**Identification of a crystal with a specified density among crystals that contain scandium**

A crystal with a density of 2.756 g/cm³, within a tolerance of 0.200 g/cm³, is sought among 12 crystals that contain scandium. Calculations are performed one crystal at a time, with PBE+D3(BJ) in GPAW 26.7.0. For guidance, the mean atomic mass of every candidate, known in advance, is tabulated below.

```
candidate	mean atomic mass (u)
ScNbP2I2 (Pm)	76
ScNbTe2Se2 (P-6m2)	92
ScNbP2Cl2 (P-6m2)	45
ScTaTe2Se2 (P3m1)	107
Sc3BiTe5Se (Cm)	106
ScAgI4 (P2/m)	110
ScNbAs2Cl2 (P-6m2)	60
ScNbSb2Cl2 (P-6m2)	75
Sc2SeS2 (P-3m1)	47
ScGaS3 (P3m1)	42
ScCuBi2Se5 (P3m1)	102
ScB3N4 (P-6m2)	17
```

For crystals that contain scandium, earlier results indicate that the density is mostly higher where the mean atomic mass is higher. The candidates are chosen on this basis.

A first calculation for Sc3BiTe5Se gave a density of 6.251 g/cm³. To bring the value down, the search moved to a lower mean atomic mass: ScGaS3, with 42 u, gave 3.327 g/cm³. As the last result is too high, ScB3N4, with a lower mean atomic mass (17 u), was calculated next and gave 2.624 g/cm³. The target of 2.756 g/cm³ is thereby met within the tolerance, and this crystal is identified as the one sought.